### Selecting from crystals that contain tellurium by volume per atom

This example searches 10 crystals that contain tellurium for a volume per atom of 17.5 Å³, within 0.8 Å³. Using the unnamed code with PBE, we calculate the candidates one by one. The mean atomic mass is already known for every candidate and is listed in the table below.

| candidate | structure | mean atomic mass (u) |
|---|---|---|
| SnBi4Te | P4/nmm | 180.4 |
| TeO2 | P4_12_12 | 53.2 |
| BeTe | P4/nmm | 68.3 |
| MoTe2 | P4/mmm | 117.0 |
| SnTeO3 | R3c | 58.9 |
| Sn2Te | P-3m1 | 121.7 |
| Bi2Te3 | I4/mmm | 160.2 |
| Be5Te | P3 | 28.8 |
| Ge2TeO3 | P6/mmm | 53.5 |
| TeO4 | P6/mmm | 38.3 |

In earlier results for crystals that contain tellurium, the mean atomic mass and the volume per atom have mostly risen together, so that a higher mean atomic mass usually means a larger volume per atom. We follow this pattern when choosing the next candidate.

For the first candidate, Be5Te, the volume per atom is 16.2 Å³.

That is too low, so the next candidate should have a higher mean atomic mass: TeO4, at 38.3 u. It gives 12.6 Å³.

The rule of thumb does not hold for TeO4, whose result lies further from the target. Clearly more than the mean atomic mass counts here, and we continue. As the value falls short of the target, a crystal with a higher mean atomic mass is chosen next. This is SnTeO3, at 58.9 u, and the result is 17.5 Å³.

This crystal therefore meets the target, and the search stops after three runs.